**Finding the thickness of a film with (001) faces that gives YN (rock salt) a wanted electron affinity**

For YN (rock salt), we search for the thickness of a film with (001) faces that yields an electron affinity of 2.597 eV, allowing a deviation of 0.010 eV. Each trial is a calculation with HSE06@PBE in GPAW 26.7.0. It should be kept in mind that the geometries come from a prior relaxation with PBE. In answering it, we can draw only on calculations at 7.4, 9.8, 12.3 and 14.7 Å, the settings at which runs are possible.

The first run, at 7.4 Å, gives 2.430 eV. The first run already used a setting at one end of the available range, and its value came out too low. Only settings on one side of it are therefore left to try, so the search moves on to 12.3 Å, which gives 2.603 eV. This lies within the tolerance of the target, so the search ends here.